Matching a chosen minimum optical phonon frequency within crystals that contain phosphorus

A minimum optical phonon frequency of 109.73 cm⁻¹, to within 2.00 cm⁻¹, is wanted from among 10 crystals that contain phosphorus. The minimum optical phonon frequency is worked out in VASP with r2SCAN, one crystal at a time. Below are the candidates and their already known mean atomic mass.

```
candidate   structure  mean atomic mass (u)
KMgP           P4/nmm                    31
Ga2PN            P3m1                    46
KIn3P2Te2       P-4m2                    88
Al2GaAsP2        Imm2                    43
In4SbP3         P-43m                    84
Ga2InAsP2       I-4m2                    65
AlIn3As2P2       Pmm2                    73
Mg4PBr5         P-62m                    53
MgAgP          P4/nmm                    54
K2Mg2SbP         P4mm                    47
```

For crystals that contain phosphorus, earlier results link a higher mean atomic mass with a lower minimum optical phonon frequency in most cases. That trend steers the choice of candidate.

For Mg4PBr5, the first candidate, the minimum optical phonon frequency is 47.08 cm⁻¹.

That is too low, so next comes a crystal with a lower mean atomic mass: KMgP, at 31 u. It gives 108.47 cm⁻¹.

This crystal is the one sought. The search is complete after two runs.